We want to know the biaxial strain in the (001) plane for which the strain normal to the plane of CdHg2Te3 (Imm2) comes to -3.282 % within 0.300 %. Calculations with LDA, carried out in CP2K 2026.2, will tell us. The set of possible settings is fixed: runs can be made at -2.4, -1.2, +1.2 and +2.4 %, but not at any other value.

As a starting point we take -2.4 %, and the result is 3.315 %. Our current result is too high, and we know that a crystal that is stretched in a plane usually gets thinner across it. This tells us which side of the range to search, and the next run, with +1.2 %, gives -1.717 %.

A linear estimate from the last two runs puts the target at roughly +2.3 %. The nearest setting available is +2.4 %, which gives -3.443 %. That is close enough to the target of -3.282 %, and the search stops after three runs.